## Tuning the density of AlBAsN (R3m) through the pressure

This search concerns AlBAsN (R3m). We want its density to come to 4.25 g/cm³, within 0.01 g/cm³, by choosing the pressure. Each setting is calculated with rev-vdW-DF2 in VASP. Only a fixed set of settings is available. These are 0, 2, 4 and 6 GPa.

We begin with 0 GPa. This gives 4.19 g/cm³. The last result was too low. The next step follows from the fact that pressure raises the density. We therefore try 4 GPa. The run gives 4.30 g/cm³. Draw a straight line through the last two results. It meets the target near 2.2 GPa. The closest setting we can use is 2 GPa, which gives 4.25 g/cm³. This result matches 4.25 g/cm³ within the tolerance. So the search is complete.